For BaSrTi2O6 (I4mm), the biaxial strain in the (001) plane is sought at which a band gap of 2.09 eV is obtained, with a tolerance of 0.01 eV. All runs were carried out with r2SCAN in VASP 6.6.1. Runs can be carried out at -2.4, -1.2, 0, +1.2 and +2.4 % and at no other settings.

At −1.2 %, a value of 2.29 eV is obtained. A second run is required because the first value lies above the target and a single point does not indicate the direction. At −2.4 %, 2.33 eV is obtained. The result moved away from the target, and the search is continued in the opposite direction at 0 %, where 2.25 eV is obtained. Although the last step was in the correct direction, it was too small. A run at +1.2 %, further along, yields 2.20 eV. Since the last step was in the right direction but insufficient, the setting is moved on to +2.4 %, giving 2.09 eV. This result meets the target within the tolerance. The search was accordingly concluded, five runs having been made in all.